In this exercise, we look for the pressure at which Ni2Pd (P6_3/mmc) has a volume per atom of 12.59 Å³, to within 0.02 Å³. The calculations use MEAM in LAMMPS. Keep in mind that runs exist for 0, 2.5, 5 and 7.5 GPa only.

At 0 GPa, the first calculation gives 12.78 Å³. The current value is too high. We know that pressure lowers the volume per atom. That points to 2.5 GPa as the next setting, and it gives 12.60 Å³. This lies within the tolerance of the target, so no further runs are needed.